The biaxial strain in the (001) plane at which Ba2SrTi3O9 (Cm) has a volume per atom of 12.79 Å³ (tolerance 0.02 Å³) is determined from a series of PBE calculations with VASP 6.6.1. Calculations are available only at -1, -0.5, 0, +0.5 and +1 %.

The search begins at 0 % with a result of 13.01 Å³. It is known that stretching a crystal usually gives it more volume. As the value so far is too high, the search continued with −0.5 %. The result was 12.90 Å³. By a linear estimate from the two latest runs, the target lies at about −1.00 %. The run is made at −1 %, the nearest possible setting, and gives 12.80 Å³. The deviation from the target 12.79 Å³ is within the tolerance, so the search stops here.